With r2SCAN in the unnamed code, the minimum direct gap of 10 crystals that contain lithium is calculated in turn to find one within 0.10 eV of 1.21 eV. Known values of mean nearest-neighbour distance from earlier calculations:

```
candidate           structure  mean nearest-neighbour distance (Å)
BaLiAgGeSe4               I-4                               2.5618
LiWAsO6                  Imma                               1.9018
Li2ScAlO4               P-3m1                               1.8252
Li2BiSbO6                P4/m                               2.0633
CaLiF3       cubic perovskite                               2.0006
LiZr2BiO6              P4/mmm                               2.2105
LiGaO2               P6_3/mmc                               1.8201
NaLiTe2              P6_3/mmc                               2.9968
LiInO2               P6_3/mmc                               1.8760
LiAgB2Se4                 I-4                               2.2131
```

Earlier results for crystals that contain lithium show that those with a larger mean nearest-neighbour distance mostly have lower values of minimum direct gap. This guides the choice.

First comes LiZr2BiO6, which gives 2.88 eV.

This is above the target. A candidate with a larger mean nearest-neighbour distance should help, and BaLiAgGeSe4 has one, at 2.5618 Å. Its result is 1.17 eV.

Being close enough to 1.21 eV, this crystal ends the search.